We look among 14 films that contain oxygen for one with a work function of 2.09 eV, within 0.10 eV. The candidates are calculated one after the other with PBEsol, using the unnamed code. The table below lists the mean nearest-neighbour distance of each candidate, taken from earlier calculations.

| candidate | crystal structure | film | mean nearest-neighbour distance (Å) |
|---|---|---|---|
| TiIrO4(100) | Cmmm | 9.6 Å | 1.9190 |
| VWO4(100) | Cmmm | 6.6 Å | 1.8539 |
| IrO2(110) | Pa-3 | 3.4 Å | 1.8847 |
| RuO2(110) | Pa-3 | 6.8 Å | 1.8860 |
| Zr13Hf2O10(10-11) | – | 12 Å, Hf at the surface | 2.1787 |
| Ti8Cr4C3O3(110) | – | 7 Å, Cr at the surface | 2.0256 |
| VMnO4(100) | Cmmm | 6.3 Å | 1.8020 |
| Gd2SeO2(10-11) | P-3m1 | 6.0 Å | 2.2647 |
| Na2GaCoO4(010) | C2/m | 4.4 Å | 1.9648 |
| TiWO4(100) | Pmma | 3.9 Å | 1.8485 |
| NbRuO2(110) | – | 8 Å, Ru at the surface | 2.0195 |
| Mg9Zn4Cu2O15(100) | – | 13 Å, Cu at the surface | 2.0169 |
| ZrTi2N2O(110) | I4mm | 8.7 Å | 2.0861 |
| LiTi2O4(010) | Imm2 | 4.0 Å | 1.8898 |

Within films that contain oxygen, earlier calculations suggest that a larger mean nearest-neighbour distance usually comes with a smaller work function. That tendency guides which candidate is tried next.

The search begins with VWO4(100), for which the calculation gives 4.58 eV.

That is too high, so the next candidate is a crystal with a larger mean nearest-neighbour distance: ZrTi2N2O(110), whose mean nearest-neighbour distance is 2.0861 Å. It gives 2.41 eV.

The result is above the target. We therefore move to a larger mean nearest-neighbour distance and take Zr13Hf2O10(10-11) (2.1787 Å), which gives 3.09 eV.

With Zr13Hf2O10(10-11) the value moved in the wrong direction, which shows that mean nearest-neighbour distance does not decide everything. The search continues. Since the value exceeds the target, the next candidate should have a larger mean nearest-neighbour distance. This is Gd2SeO2(10-11), at 2.2647 Å, which yields 2.04 eV.

Since this agrees with 2.09 eV, the crystal sought has been found, after four runs.